### Selecting from crystals that contain sodium by longitudinal speed of sound

Which of the 15 crystals that contain sodium reaches a longitudinal speed of sound of 3.74 km/s, within 0.10 km/s, follows from calculations with PET-OMAD-S in UPET, run for one candidate at a time. The following table lists the mean atomic mass of each candidate, which is already known.

```
candidate       structure  mean atomic mass (u)
NaPF6               Fm-3m                  21.0
Na8SeS3             Pm-3m                  29.9
NaGe2           CdI2 type                  56.1
Na2HgSnSe3S            Cm                  79.3
Na3As2PI2            Fmm2                  62.9
NaScPd2            P4/mmm                  70.2
NaLiGe2                C2                  43.8
Na4SeS             P4/mmm                  33.8
Na7LiS4             P-43m                  24.7
K2Na3Cl5           I4/mmm                  32.4
NaLiSiH6            F-43m                   7.1
KNaSe        half-Heusler                  47.0
NaMgSb             P4/nmm                  56.4
NaTlSb2Se4           C2/m                  98.3
Na2MgSnSe4           C2/m                  63.1
```

The search relies on a trend from earlier results for crystals that contain sodium: where the mean atomic mass is higher, the longitudinal speed of sound is mostly lower.

Na3As2PI2 comes first and gives 2.49 km/s. The value is too low, so Na4SeS, with a lower mean atomic mass of 33.8 u, comes next and gives 4.44 km/s. By a linear estimate, the target corresponds to a mean atomic mass of about 44.2 u. Of the candidates left, NaLiGe2 with 43.8 u comes closest and returns 3.67 km/s. The crystal therefore fits the target, which ends the search.